**Crystals of four elements with a chosen effective electron mass**

We search 14 crystals of four elements for an effective electron mass of 0.706 mₑ, within 0.040 mₑ. The calculations use r2SCAN in the unnamed plane-wave code. One candidate is done at a time. We start from known values. Earlier calculations give the following band gap for the candidates:

\begin{tabular}{lr}
\hline
candidate & band gap (eV) \\
\hline
Zn5TeSe3S (Imm2) & 1.60 \\
Ba2CaSn3O9 (P-3m1) & 1.89 \\
BaSc2B2O7 (R32) & 4.64 \\
Cs2Pb2IBr5 (I4/mmm) & 1.90 \\
BaSc2TiO6 (R32) & 2.44 \\
MgCd4Te4S (Cm) & 1.35 \\
Al2Ga3InN6 (Cm) & 2.26 \\
MgBeGe2As4 (I-4) & 0.90 \\
Th4SeS3O4 (I4mm) & 1.46 \\
Hf2NiPtGe2 (P-4m2) & 0.47 \\
BaHf2PbO6 (Imm2) & 4.17 \\
Ga4Te2Se3S (Cm) & 2.08 \\
TiZn2GeO6 (R3) & 3.01 \\
Ca2GaAgSe4 (I-42m) & 1.75 \\
\hline
\end{tabular}

For crystals of four elements, a larger band gap mostly goes with a larger effective electron mass. We use this to pick the next candidate.

The first candidate is MgBeGe2As4. Its effective electron mass comes out at 0.211 mₑ. The value falls short. The choice moves to a larger band gap: Al2Ga3InN6, at 2.26 eV. It gives 0.214 mₑ. Too low. Next comes a crystal with a larger band gap, TiZn2GeO6 (3.01 eV). Result: 1.747 mₑ. By a linear estimate the target lies at a band gap near 2.50 eV. Among those left, BaSc2TiO6 is closest (2.44 eV). Its result: 1.139 mₑ. The search ends without a match. The results so far and the search rule place the wanted band gap between 2.26 eV and 2.44 eV. No untried candidate has a band gap in that range. The closest result was that of BaSc2TiO6, at 1.139 mₑ.